# Target lattice parameter a of Si3N4 (P6_3/m): scan over pressure

The lattice parameter a of Si3N4 (P6_3/m) was to be brought to 7.5661 Å, within 0.0050 Å, by choice of the pressure. The runs used PBE in the unnamed plane-wave code. No runs were possible between or beyond the listed settings, which were 0, 3, 6 and 9 GPa.

The search began at 0 GPa, which gave 7.6639 Å. With the value so far too high, the search moved to the side indicated by the physics, because pressure usually shortens the lattice parameters. The run at 6 GPa gave 7.5990 Å. A linear estimate from the last two runs put the target at about 9.0 GPa. The run was made at 9 GPa, the nearest available, and gave 7.5688 Å. This was within the tolerance, and the search ended after three runs.